Which of the crystals of four elements reaches the wanted maximum atomic spin moment

This section describes a search among 9 crystals of four elements for a maximum atomic spin moment of 3.648 μB, within a tolerance of 0.100 μB. Each candidate was calculated in turn with SCAN as implemented in VASP 6.6.1. We did not relax the structures again. They had already been relaxed with rev-vdW-DF2.

The following table lists the density of states near the Fermi level of each candidate, taken from earlier calculations.

| candidate | structure | DOS within 0.2 eV of the Fermi level (states/eV per atom) |
|---|---|---|
| VWSeS3 | P3m1 | 0.18 |
| CrWSb2Cl2 | P-6m2 | 0.86 |
| VWTeSe3 | P3m1 | 0.18 |
| FeCuTeO | P4/nmm | 0.64 |
| TiSiSnC | R3m | 0.49 |
| InFePI | P4mm | 0.63 |
| VGe2SbTe5 | P3m1 | 0.38 |
| VMoSe2S2 | P-6m2 | 0.29 |
| FeCuSO | P4/nmm | 0.52 |

In earlier results for crystals of four elements, the density of states near the Fermi level and the maximum atomic spin moment mostly rise together, so that a higher density of states near the Fermi level goes with a larger maximum atomic spin moment. We use this to pick candidates.

We started with InFePI, which gives 2.321 μB.

The value lies below the target. A crystal with a higher density of states near the Fermi level is therefore next: CrWSb2Cl2, whose density of states near the Fermi level is 0.86 states/eV per atom. It gives 3.781 μB.

Too high a value calls for a lower density of states near the Fermi level. The next candidate is FeCuTeO, at 0.64 states/eV per atom, and it gives 3.712 μB.

This crystal is the one we were looking for, and the search ends here.